Volume per atom of Ru (fcc) as a function of biaxial strain in the (111) plane

Calculations with VASP 6.6.1 at the r2SCAN level are used to find the biaxial strain in the (111) plane at which Ru (fcc) has a volume per atom of 13.42 Å³ ± 0.02 Å³. Calculations are available only at -1, -0.5, 0, +0.5 and +1 %.

A first calculation at 0 % gives 13.62 Å³. Value so far: too high. Physically, stretching a crystal usually gives it more volume. The search therefore moves to −0.5 %, with the result 13.52 Å³.

A straight line through the last two runs reaches the target at about −1.00 %. The nearest available setting is −1 %, which gives 13.42 Å³. This is within the tolerance, and the search ends.